The biaxial strain in the (0001) plane that brings the density of MgZnO2 (P3m1) to 4.08 g/cm³ ± 0.01 g/cm³ is sought, using SevenNet-0 in SevenNet. Only the following settings are available for runs: -1.5, 0, +1.5 and +3 %.

The first run, at −1.5 %, gives 4.17 g/cm³. Stretching a crystal usually lowers its density. As the value is too high, 0 % is the next setting to try. It gives 4.10 g/cm³. The last step went the right way but not far enough. The next run, at +1.5 %, gives 4.05 g/cm³. Look at 0 % and +1.5 %. No other setting lies between them. The target of 4.08 g/cm³ falls between their results. But both results miss the tolerance. So the search ends with 0 % as the closest, at 4.10 g/cm³. Drawing a straight line between the two results gives about +0.6 %.